### Band gap of Al3InN4 (P3m1) as a function of pressure

The target is a band gap of 2.685 eV for Al3InN4 (P3m1), within 0.007 eV. The setting to vary is the pressure. Each run uses G0W0@PBE in VASP. Relaxation of the structures was done earlier, with PBEsol. The choice of setting is limited to 0, 2, 4, 6 and 8 GPa.

We begin at 8 GPa and get 2.720 eV.

The first value was too high, and it came from an end setting. Only one direction is open. The next run uses 6 GPa and gives 2.688 eV. The value lies within the tolerance, so we stop.